At which biaxial strain in the (001) plane does HfTiO4 (C2/m) attain a strain normal to the plane of -2.21 % within 0.20 %? I address this question with MACE-MPA-0 in MACE. Only the settings -2.4, -1.2, +1.2 and +2.4 % could be computed, so the answer has to be chosen from among them.

At -1.2 %, the first calculation yields 1.30 %. At this point my result was too high. It is known that a crystal that is stretched in a plane usually gets thinner across it, so the next setting I chose was +1.2 %, and it yielded -1.20 %.

A straight line through the last two runs reaches the target at about +2.2 %. The nearest available setting is +2.4 %, which gives -2.32 %. The result agrees with -2.21 % within the tolerance, which concluded the search. In total I made three runs.